## Pressure required for a given density of Ta2Nb3N5 (R-3m)

Calculations with PET-OMat-S in UPET determine which pressure brings the density of Ta2Nb3N5 (R-3m) to 11.44 g/cm³, within 0.03 g/cm³. Runs are possible only at the following settings: 0, 5, 10 and 20 GPa.

The first run, at 5 GPa, gives 10.92 g/cm³.

The current value is too low. Since pressure raises the density, the next run moves to 10 GPa, which gives 11.09 g/cm³.

A straight line through the two latest results gives about 20.3 GPa. The nearest setting that can be used is 20 GPa. It gives 11.43 g/cm³.

That lies within the tolerance, so no further run is needed. Total: three runs.

All runs are collected in the following table in chronological order.

```
pressure (GPa)  density (g/cm³)
5                         10.92
10                        11.09
20                        11.43
```